Using PBE in Quantum ESPRESSO, the electron affinity is calculated for one candidate after another, in order to find which of 10 films with (001) faces reaches 3.8 eV within 0.1 eV. The values of band gap from earlier calculations are collected in the following table.

```
candidate     crystal structure    film  band gap (eV)
TiWO4(001)               P2_1/c   9.9 Å          0.203
CaSnO3(001)                Pnma   8.4 Å          1.325
Rb5H4Cl(001)             I4/mmm   9.3 Å          2.629
TaAlO4(001)                C2/m  12.4 Å          3.934
ScGaO3(001)                C2/m  17.6 Å          2.527
YSc4N5(001)                I4/m   9.2 Å          0.188
BaO2(001)                I4/mmm   6.9 Å          2.572
ZrSnO4(001)            I4_1/amd   3.4 Å          0.896
ZnSn2O5(001)               Cmcm  10.4 Å          0.730
Zr3VO8(001)                Immm   6.8 Å          0.337
```

The choice is guided by earlier results for films with (001) faces: where the band gap is larger, the electron affinity mostly takes a smaller value.

1. The search begins with ScGaO3(001). Its electron affinity is calculated to be 4.0 eV.
2. As the value exceeds the target, the next candidate should have a larger band gap. This is Rb5H4Cl(001), at 2.629 eV, which gives 0.9 eV.
3. To raise the result, the search moves to a smaller band gap: BaO2(001), with 2.572 eV, gives 1.8 eV.

Since the required band gap should lie between 2.527 eV and 2.572 eV, as the results and the guiding rule indicate, and since no untried candidate has a band gap in that interval, the search closes without a result. The closest value found was ScGaO3(001)'s, 4.0 eV.